The aim was to find, among 13 crystals that contain antimony, a crystal with an elastic constant C12 of 48.44 GPa within 1.00 GPa. Calculations used PET-MAD-S 1.6+D3(BJ) in UPET, one candidate after another.

Earlier calculations give the mean nearest-neighbour distance of every candidate. These values are listed below.

| candidate | mean nearest-neighbour distance (Å) |
|---|---|
| NaSbF4 (R-3m) | 2.2723 |
| ScSbI6 (R3) | 2.9062 |
| Ga4SbAsP2 (I-4) | 2.4030 |
| AlGa4Sb5 (I-4) | 2.6455 |
| SrCa2SbN (P4/mmm) | 2.6537 |
| Sb2S3 (R-3m) | 2.7027 |
| KHgSb (P6_3/mmc) | 3.0933 |
| SnPbSbP (R3m) | 2.6421 |
| Ga5SbAs4 (R3m) | 2.4561 |
| InSbTeSe2 (R3m) | 2.8124 |
| CuBiSbCl (P3m1) | 2.5511 |
| Al5Sb2P3 (R3m) | 2.4348 |
| In3SbAsP (P3m1) | 2.6154 |

For crystals that contain antimony, earlier results show that the elastic constant C12 is mostly lower where the mean nearest-neighbour distance is larger. The search made use of this.

1. For NaSbF4, the first candidate, the elastic constant C12 is 53.05 GPa.
2. To lower the result, we chose Al5Sb2P3, whose mean nearest-neighbour distance is larger (2.4348 Å). This gives 43.09 GPa.
3. The linear estimate for the mean nearest-neighbour distance is 2.3475 Å. Among those left, Ga4SbAsP2 is closest, at 2.4030 Å. Its value is 48.86 GPa.

The result is within the tolerance, so the search ends with this crystal after three runs.